## Setting the minimum direct gap of SnSe2 (I-42d) through the choice of strain along [110] under uniaxial stress

Which strain along [110] under uniaxial stress gives SnSe2 (I-42d) a minimum direct gap of 2.296 eV, within 0.004 eV? Runs with HSE06 in the unnamed plane-wave code settle it. You can run the calculation at -4.5, -3, -1.5 and 0 %, but at no other setting.

At -4.5 %, the first result is 2.236 eV.

An extreme setting was tried first. Its result falls short of the target, which leaves settings on one side only. Next: -1.5 %, with 2.296 eV. The result is close enough to 2.296 eV, and the search ends here.